Calculations with PBE0@PBE in GPAW 26.7.0 are used to find the shear strain between [010] and [001] at which the minimum direct gap of GaIn2P3 (Imm2) comes to 2.108 eV, within 0.020 eV. The crystal structures had been relaxed with PBEsol before these calculations. Calculations can be run only at the settings 0, +2.25, +4.5 and +6.75 %, so the answer has to be taken from among these values.

The search starts at 0 %, with a result of 2.272 eV.

The search began at the edge of the available settings, where the result came out too high. This leaves one direction open, and the run with +4.5 % gives 2.100 eV.

This meets the target of 2.108 eV within the tolerance, and no further runs are needed.